Which of 10 crystals of space group P312 has a formation energy of -0.6224 eV/atom, within 0.0200 eV/atom? I calculate the formation energy with PET-OMAD-S in UPET 0.3.1, one candidate at a time.

From earlier calculations, I already have the volume per atom for every candidate:

```
candidate	volume per atom (Å³)
V6AsN2	12.024
NbAl7Rh3W	14.791
V6PN2	11.497
CuAuSn2	20.441
Al7Rh3WMo	14.466
TaAl7Rh3W	14.799
V6BiN2	13.353
V6SbN2	13.032
ZrHfMo4N6	10.424
SrBiAsS6	25.158
```

For crystals of space group P312, a larger volume per atom has mostly gone with a higher formation energy in earlier results, and this guided my choice.

1. I start with TaAl7Rh3W, whose formation energy comes out at -0.3816 eV/atom.
2. Since the value is above the target, I choose ZrHfMo4N6, whose volume per atom is smaller at 10.424 Å³. Its result is -0.9246 eV/atom.
3. A straight line through the last two results puts the target at a volume per atom of about 12.859 Å³. Of the remaining candidates, V6SbN2 comes nearest (13.032 Å³), and it gives -0.3708 eV/atom.
4. Drawing a straight line through the last two results, I expect the target at a volume per atom of about 11.847 Å³. V6AsN2, with 12.024 Å³, is nearest and gives -0.6252 eV/atom.

It matches the target of -0.6224 eV/atom, so the search ends with this crystal.